Question: at which pressure does the volume per atom of BaCaZr2O6 (P4/mmm) reach 14.402 Å³, within 0.050 Å³? Calculations with PBE in VASP 6.6.1 are used to find out. Runs can be done only at 0, 3, 6 and 12 GPa.

Run 1, at 0 GPa, yields 14.673 Å³. So far the value is too high. Known from physics: pressure lowers the volume per atom. Next run uses 3 GPa and gives 14.397 Å³. Close enough to 14.402 Å³. Stopped after two runs.